Which of 11 crystals that contain barium has a bulk modulus of 76.38 GPa, within 4.00 GPa? The bulk modulus is calculated with SevenNet-l3i5 in SevenNet 0.13.0, one candidate at a time.

Earlier calculations already give the volume per atom of every candidate. Listed below.

```
candidate,structure,volume per atom (Å³)
BaPbSO5,Cm,17.824
BaCa2PbO,P4/mmm,27.385
Ba3ZrSnPbO9,Amm2,15.516
BaPd4O8,R-3m,16.178
Ba2ScSnO6,Fm-3m,14.894
BaCa4Si3,P4/mmm,30.135
Ba6GaBiO2,P4/mmm,34.003
Ba4ZrTiSn2O12,I4/mmm,14.428
Ba4CaO5,I4/m,20.523
Ba2SrCdFe2O6,C2/m,16.200
BaSO3,Pnma,17.134
```

For crystals that contain barium, a larger volume per atom has mostly gone with a lower bulk modulus in earlier results. This guides the choice here.

1. First candidate: BaPbSO5, bulk modulus 32.94 GPa.
2. That is below the target. Moved to a smaller volume per atom with Ba4ZrTiSn2O12, at 14.428 Å³. Result: 147.55 GPa.
3. A straight line through the last two results puts the target at a volume per atom of about 16.537 Å³. Nearest of those left is Ba2SrCdFe2O6, at 16.200 Å³, and it gives 77.73 GPa.

Match found: this is the crystal that was looked for. Search closed.